Among 12 crystals that contain aluminium, one with a band gap within 0.20 eV of 1.35 eV is sought. Calculations with G0W0@PBEsol in VASP are run for one candidate at a time. All structures were first relaxed with PBEsol, and these relaxed structures were used here. Below, each candidate is shown with its mean atomic mass, which is available in advance.

| candidate | structure | mean atomic mass (u) |
|---|---|---|
| Al4GaAs2P3 | P1 | 42.04 |
| AlIn2As2P | I-4m2 | 72.91 |
| Al3Sb2P | I-4m2 | 59.24 |
| YAl2InN4 | C2/m | 39.21 |
| Y2AlGaO6 | P-6m2 | 37.05 |
| YAlO3 | R32 | 32.78 |
| Li2AlPt | F-43m | 58.99 |
| YAl2GaO6 | R3 | 30.86 |
| GaAl3N4 | P-43m | 25.84 |
| VAlO4 | P-42_1m | 23.65 |
| AlAgO2 | P6_3/mmc | 41.71 |
| Al2GaInO6 | R3 | 33.45 |

Within crystals that contain aluminium, earlier results point to a smaller band gap for those with a higher mean atomic mass, in most cases. This serves as a guide in the search.

Starting with YAlO3, the calculation gives 6.18 eV.

With the result too high, AlIn2As2P follows, having a higher mean atomic mass of 72.91 u. It gives 1.29 eV.

The target of 1.35 eV is met by AlIn2As2P, at 1.29 eV, and the search ends after two runs.